**Finding the biaxial strain in the (0001) plane at which Ga8Se5S3 (P3m1) reaches a chosen in-plane stress**

Our question concerns Ga8Se5S3 (P3m1): what biaxial strain in the (0001) plane brings its in-plane stress to −1.18 GPa, give or take 0.10 GPa? To find out, we run PBE+D3(BJ) calculations in the unnamed code. The set of possible settings is fixed: runs can be made at -1, -0.5, +0.5 and +1 %, but not at any other value.

At +0.5 %, where we start, the calculation gives 0.58 GPa. Our current result is too high, and we know that more stretching needs more tensile stress. This tells us which side of the range to search, and the next run, with −1 %, gives −1.24 GPa. This meets the target of −1.18 GPa within the tolerance, and the search is complete.